# Finding the strain along [010] under uniaxial stress that sets the volume per atom of AlFeF5 (Immm)

Question: at which strain along [010] under uniaxial stress does the volume per atom of AlFeF5 (Immm) reach 12.028 Å³, within 0.010 Å³? We answer this with PBEsol calculations in GPAW 26.7.0. Only the settings 0, +0.75, +1.5 and +2.25 % are available for runs.

The search begins at 0 %, with a result of 11.893 Å³. So far the result is too low. From physics, stretching a crystal usually gives it more volume. The next setting is chosen on the side this points to. +1.5 % gives 12.022 Å³. This matches 12.028 Å³ within the tolerance. No further runs are needed.